Finding the pressure at which Mo3Ge (Pm-3n) reaches a target density

We want a density of 10.404 g/cm³ for Mo3Ge (Pm-3n), within 0.010 g/cm³. The setting to change is the pressure. All runs are LDA calculations in CP2K. The choice is limited to 0, 1.5, 3, 4.5 and 6 GPa. A run at a setting in between is not possible.

The first setting is 4.5 GPa. It gives 10.458 g/cm³. With the value too high, and knowing that pressure raises the density, we choose 1.5 GPa. This run gives 10.348 g/cm³. A straight line through the last two runs reaches the target at about 3.0 GPa. The nearest available setting is 3 GPa. It gives 10.404 g/cm³. The value matches 10.404 g/cm³ within the tolerance, and no further run is needed.